Setting the strain normal to the plane of ZrPbSeO2 (P4mm) by varying the biaxial strain in the (100) plane

We seek the biaxial strain in the (100) plane at which ZrPbSeO2 (P4mm) has a strain normal to the plane of -0.73 %. A deviation of 0.20 % is accepted. The strain normal to the plane is calculated with PBE, using VASP. Calculations are available only at the following settings: -2, -1, +1 and +2 %.

The first setting is -1 %. It gives 0.80 %. So far the result is too high. It is known that a crystal that is stretched in a plane usually gets thinner across it. The search therefore moves to +1 %. The value there is -0.79 %.

The result is close enough to -0.73 %. The search is complete after two runs. By interpolation, the setting for exactly -0.73 % is about +0.92 %.